We ask at which biaxial strain in the (001) plane the mean nearest-neighbour distance of Ag2PdO2 (Immm) reaches 2.1862 Å, within 0.0030 Å, and answer this with PBE calculations in VASP. Runs are available at 0, +1.2, +2.4 and +3.6 % and at no other settings.

At +2.4 %, the starting point, the result is 2.1771 Å. The value so far is too low. Since stretching a crystal usually moves its atoms apart, the next run moved to +3.6 %, which gave 2.1911 Å. We could not find a setting within the tolerance of the target. The neighbouring settings +2.4 % and +3.6 % give results on either side of 2.1862 Å, and +3.6 % is the closer one at 2.1911 Å. A linear estimate between them reaches the target near +3.2 %.